This search fixes the thickness of a film with (100) faces for which MnFe5 (C2/m) reaches a mean nearest-neighbour distance of 2.2947 Å, give or take 0.0040 Å. Calculations: PBEsol, the unnamed code. The setup allows runs at 3.4, 6.8, 10.2 and 13.6 Å and at no other settings.

First run at 10.2 Å: 2.3510 Å. That is too high, and one run does not show which way to go. A second run at 6.8 Å gives 2.3381 Å.

The trend is right but the step too small. We push on to 3.4 Å and obtain 2.2938 Å. That lies close enough to 2.2947 Å, and the search ends after three runs.